## Crystals that contain oxygen: picking a crystal with the desired effective electron mass

Among 12 crystals that contain oxygen, I looked for one with an effective electron mass of 0.37 mₑ to within 0.04 mₑ, running WC in ABINIT on one candidate after the other. These runs start from structures that had already been relaxed with PBE.

Earlier calculations give the minimum direct gap for every candidate, listed below.

| candidate | structure | minimum direct gap (eV) |
|---|---|---|
| TiO2 | P6_222 | 3.38 |
| GeSnO4 | P-42_1m | 0.58 |
| HfSnO4 | P-42_1m | 2.27 |
| SrTiO3 | Amm2 | 2.47 |
| TiSiO4 | Cmmm | 1.05 |
| BaTiO3 | Amm2 | 2.76 |
| SnO2 | P6_222 | 1.83 |
| NaSr3BiO6 | R-3c | 1.88 |
| CaTiO3 | Amm2 | 2.93 |
| SrZrAl2O6 | R32 | 3.52 |
| ZrSO | half-Heusler | 1.50 |
| HfGeO4 | P-4m2 | 0.90 |

For crystals that contain oxygen, earlier results link a larger minimum direct gap to a larger effective electron mass in most cases. This is used to pick the next candidate. I started with BaTiO3 and got an effective electron mass of 0.82 mₑ. To bring the value down, the next candidate has a smaller minimum direct gap: SnO2 (1.83 eV). The result is 0.36 mₑ. The value is acceptably close to 0.37 mₑ, which makes this crystal the answer.